**A search of crystals that contain gallium by volume per atom**

Which of 13 crystals that contain gallium has a volume per atom of 24.7 Å³, within 0.7 Å³? To find out, I calculated the volume per atom for one candidate at a time. I used PBE in the unnamed plane-wave code.

Each candidate has a known mean atomic mass. These values are given below.

| candidate | structure | mean atomic mass (u) |
|---|---|---|
| Zr3TiAl3Ga | Pm | 59 |
| YAl6GaO12 | P1 | 26 |
| La2AlGa3Ni2 | Cmmm | 79 |
| GaInSbAs | P222_1 | 95 |
| Ga2HgSe4 | I-4 | 94 |
| Ga3InSb2As2 | P3m1 | 90 |
| Zn4GaInO7 | P6_3/mmc | 43 |
| Al3Ga2 | C2/m | 44 |
| La3Mg3Ga2Tl | P-6 | 93 |
| GaAg6Sb | P-6m2 | 105 |
| Al3GaCo4 | Im-3m | 48 |
| GaInAs2 | P3m1 | 84 |
| Ba5SrGaBiO2 | Pmm2 | 108 |

Earlier results for crystals that contain gallium show a trend. Those with a higher mean atomic mass mostly have a larger volume per atom. We use this to guide the choice.

1. For the first run, I chose Ga2HgSe4. Its calculated volume per atom is 27.1 Å³.
2. This result is too high. So the next candidate should have a lower mean atomic mass. I chose GaInAs2, with a mean atomic mass of 84 u. It gives 26.7 Å³.
3. From the last two results, a straight line points to a mean atomic mass near 34 u. Among those left, YAl6GaO12 has the closest value, 26 u. The calculation gives 10.7 Å³.
4. I drew a straight line through the last two results. It meets the target at a mean atomic mass of roughly 77 u. La2AlGa3Ni2 is nearest to this, with 79 u, and gives 20.1 Å³.

After four runs, no matching crystal was found. The search rule and the earlier results set the expected mean atomic mass between 79 u and 84 u. However, no untried candidate has a mean atomic mass in this interval. The nearest result belongs to GaInAs2, with a value of 26.7 Å³.